# Finding the pressure at which FeNiB (Ima2) reaches a target lattice parameter a

At which pressure does the lattice parameter a of FeNiB (Ima2) reach 4.1737 Å, within 0.0040 Å? We answer this with PBEsol calculations in GPAW. We can only run the calculation at 0, 4, 8 and 16 GPa. No other settings are available.

Our first calculation is at 0 GPa. It yields 4.1958 Å. The last run gives a value that is too high. The next setting follows from the fact that pressure usually shortens the lattice parameters. It is 4 GPa, and it gives 4.1720 Å. The result at 4 GPa, 4.1720 Å, lies within the tolerance. We stop after two runs. If we interpolate between the runs, we get 4.1737 Å exactly at about 3.71 GPa.